The question is at which pressure the minimum direct gap of Ta2VSbO10 (Pm) reaches 1.360 eV, to within 0.005 eV. We answer it by calculation with PBE in CP2K. For the structures themselves we relied on a previous relaxation with LDA. We should keep in mind that runs can only be made at the following settings: 0, 5, 10 and 20 GPa.

A first run at 0 GPa yields 1.262 eV.

The first run used a setting at one end of the available range, and its value came out too low. Only settings on one side remain, so the next run uses 5 GPa. It gives 1.282 eV.

From a linear estimate based on the last two runs, the target should lie near 24.5 GPa. The run at 20 GPa, as close as the settings allow, gives 1.359 eV.

The result is close enough to the target of 1.360 eV, and no further runs are needed.